Which biaxial strain in the (100) plane gives Ti2CN (Pmm2) a density of 4.89 g/cm³, within 0.01 g/cm³? Runs with PBE in GPAW 26.7.0 settle it. Runs are possible only at the following settings: -1.2, 0, +1.2 and +2.4 %.

The first run, at +2.4 %, gives 4.71 g/cm³. 0 % comes next, because stretching a crystal usually lowers its density and the value so far is too low. It gives 4.89 g/cm³. Close enough to the target. Search finished after two runs.